Which of 11 crystals that contain palladium has a mean nearest-neighbour distance of 2.77 Å, within 0.01 Å? To answer this, the mean nearest-neighbour distance is calculated for one candidate at a time with EAM in LAMMPS. Each candidate's mean atomic mass, known beforehand, is given in the following table.

```
candidate,mean atomic mass (u)
Fe2Co5Pd3 (P3m1),73
CoNiPdPt (Pmmm),105
AgPd3 (Cmmm),107
NiPd (P-3m1),83
AgAu2PdPt2 (Amm2),166
Fe3Pd2Pt (P4/mmm),96
CoCuPd (P-3m1),76
Fe2Ni5Pd (I4/mmm),64
AgPd (R-3m),107
FePdPt2 (P4/mmm),138
Co2NiPd (Pmmm),71
```

Among crystals that contain palladium, a higher mean atomic mass has mostly gone with a larger mean nearest-neighbour distance in earlier results. The choice of candidate follows this. Calculation begins with Fe2Co5Pd3, which gives 2.53 Å. This is too low, so a crystal with a higher mean atomic mass comes next: FePdPt2, whose mean atomic mass is 138 u. It gives 2.69 Å. The value is below the target. Moving to a higher mean atomic mass, the search turns to AgAu2PdPt2 (166 u), which gives 2.77 Å. That crystal meets the target of 2.77 Å, and the search stops here.